The aim is to find the biaxial strain in the (001) plane at which Ni7PtSiGe7 (Cm) has a mean nearest-neighbour distance of 2.3340 Å, to within 0.0007 Å. I use r2SCAN in the unnamed code. Available settings: -1.6, -0.8, 0, +0.8 and +1.6 %. Calculations at other settings are not possible.

At -1.6 %, the result is 2.3278 Å. Result so far: too low. It is known that stretching a crystal usually moves its atoms apart, which points to -0.8 %. That run gives 2.3307 Å.

A straight line through the last two runs reaches the target at about +0.11 %. The nearest available setting is 0 %, which gives 2.3340 Å. That is within the tolerance, so the search ends here.